## Search over biaxial strain in the (0001) plane for a target strain normal to the plane in Zn2GaIn3O8 (R-3m)

Using PBEsol in VASP 6.6.1, we searched for the biaxial strain in the (0001) plane that brings the strain normal to the plane of Zn2GaIn3O8 (R-3m) to −1.9 %, with a tolerance of 0.2 %. Our runs are restricted to -2.4, -1.2, +1.2 and +2.4 %, which means any answer must come from among these points.

We began at +1.2 % and obtained −0.9 %.

The value obtained so far was too high, and since a crystal that is stretched in a plane usually gets thinner across it, the search moved to +2.4 %, which gave −1.9 %. That is close enough to the target of −1.9 %, and no further runs were needed.